For KNbO3 (cubic perovskite), the biaxial strain in the (001) plane is varied until the volume per atom comes to 12.26 Å³ within 0.04 Å³. Runs use Quantum ESPRESSO 7.5 with PBEsol. Each run must use one of the following settings: -2, -1, 0, +1 and +2 %.

The search starts at 0 % with a result of 12.66 Å³. With the value too high, the search moves toward -1 % because stretching a crystal usually gives it more volume. That run gives 12.45 Å³. The last two runs give a linear estimate of about -1.9 %, so the next run is at -2 %, the nearest available setting. It gives 12.25 Å³. This is within the tolerance, so the search ends.